Target: a transverse strain of -0.309 % (tolerance 0.030 %) for W2Si3Ge (Amm2), adjusted through the strain along [100] under uniaxial stress. Method: PBEsol, GPAW. Calculations are available only at -2.4, -1.2, +1.2 and +2.4 %.

At -1.2 %, the first calculation yields 0.177 %. Because a crystal that is stretched in one direction usually shrinks across it and the present value is too high, setting +1.2 % was taken next. It gave -0.164 %. The last two results, connected by a straight line, meet the target at about +2.2 %. At +2.4 %, the closest available setting, the result is -0.318 %. The deviation from the target of -0.309 % is within the tolerance, and the search ends after three runs.